The question is which of 12 crystals of space group C2/m has a volume per atom of 23.572 Å³, within 0.700 Å³. The volume per atom is calculated with PET-MAD-S 1.6 in UPET, one candidate at a time.

Already known for every crystal is the mean atomic mass, given in the table below.

```
candidate  mean atomic mass (u)
Cu5Pd                      70.7
ZnSnO3                     46.4
RbAu3S2                   123.4
Zn2P2O7                    27.7
HfNbAl6                    54.2
Cd5HgO6                    71.6
TiTaNbN3                   60.6
Se                         79.0
MgP2O6                     20.2
Pb5Te4Se                  162.5
GaAlN2                     31.2
CdCu2SnO4                  52.8
```

The choice is guided by a trend seen in earlier results for crystals of space group C2/m: a higher mean atomic mass mostly goes with a larger volume per atom.

The first candidate is ZnSnO3, and its volume per atom comes out as 12.198 Å³. Since the result is below the target, I picked RbAu3S2, with a higher mean atomic mass of 123.4 u, and got 28.453 Å³. That is too high, so a crystal with a lower mean atomic mass comes next: Se, whose mean atomic mass is 79.0 u. It gives 23.324 Å³. This crystal matches 23.572 Å³ within tolerance, which ends the search.